Identifying, among crystals of three elements, a crystal with the required maximum zone-centre phonon frequency without LO shift

Among 10 crystals of three elements, we seek one whose maximum zone-centre phonon frequency without LO shift is 252.0 cm⁻¹ within 20.0 cm⁻¹, calculating candidates one by one with PET-OMat-S in UPET. The table below gives the mean atomic mass of each candidate, which is known in advance.

| candidate | structure | mean atomic mass (u) |
|---|---|---|
| ScTlSe2 | R-3m | 101.8 |
| CeIn2As2 | P-3m1 | 103.9 |
| Zr5TaC4 | P3m1 | 68.5 |
| FePd6Sb | P4/mmm | 102.0 |
| VAlC2 | P6_3mc | 25.5 |
| Ca4Sb2O | I4/mmm | 60.0 |
| MnFeCo6 | P4/mmm | 58.0 |
| Cu2AuSn | Heusler | 110.7 |
| NiSiGe | P6_3/mmc | 53.1 |
| CoNi2Cu | F-43m | 60.0 |

Among crystals of three elements, a higher mean atomic mass has generally gone together with a lower maximum zone-centre phonon frequency without LO shift in earlier results. The search makes use of this.

First in line is Zr5TaC4, with a calculated maximum zone-centre phonon frequency without LO shift of 586.8 cm⁻¹.

The value lies above the target, and Cu2AuSn, whose mean atomic mass of 110.7 u is higher, is tried next. The result is 150.1 cm⁻¹.

A straight line through the last two results puts the target at a mean atomic mass of about 100.9 u. Of the remaining candidates, ScTlSe2 comes nearest (101.8 u), and it gives 251.9 cm⁻¹.

The result agrees with the target of 252.0 cm⁻¹ to within the tolerance, so this crystal is the one required.